### Finding the share of P replaced by As that gives AlB2SbP2 (P3m1) a chosen Young's modulus

Using the unnamed code with PBEsol, we search for the share of P replaced by As at which the Young's modulus of AlB2SbP2 (P3m1) equals 182.36 GPa within 1.00 GPa. Calculations are possible at 0, 25, 50, 75 and 100 %, but not at any setting in between.

Starting at 100 %, we obtain 162.16 GPa.

At the extreme setting the value is too low. With no setting further out to try, the search has to continue on the opposite side, and 50 % is the next candidate. Its result is 171.33 GPa.

That moved the value the right way, though not far enough. Going further, to 0 %, gives 181.91 GPa.

The target of 182.36 GPa is met within the tolerance, and the search ends here.